The question addressed here is which of 10 crystals that contain palladium reaches a Fermi velocity of 9.6 ×10⁵ m/s, allowing a deviation of 0.3 ×10⁵ m/s. Candidates were calculated singly with LDA in PySCF 2.15.1. Before these calculations, all structures were relaxed with PBEsol. For every candidate, the mean atomic mass is known beforehand and given below.

| candidate | structure | mean atomic mass (u) |
|---|---|---|
| PdSe | NiAs type | 93 |
| PdSe | rock salt | 93 |
| NiPd | P-3m1 | 83 |
| ScPd3 | Cu3Au type | 91 |
| AgAuPdSn | P3m1 | 132 |
| FePd | CsCl type | 81 |
| AuPdSn2 | P-3m1 | 135 |
| CuAuPdSn | P3m1 | 121 |
| FePd | P-3m1 | 81 |
| TiPd3 | Cu3Au type | 92 |

Among crystals that contain palladium, a higher mean atomic mass has in earlier results mostly gone together with a higher Fermi velocity, and the search makes use of this.

Starting with TiPd3, the result is 2.6 ×10⁵ m/s.

The value lies below the target. AuPdSn2, whose mean atomic mass is higher at 135 u, is therefore calculated next and gives 9.8 ×10⁵ m/s.

The result falls within the tolerance, so this crystal is the one that was looked for, and the search ends after two runs.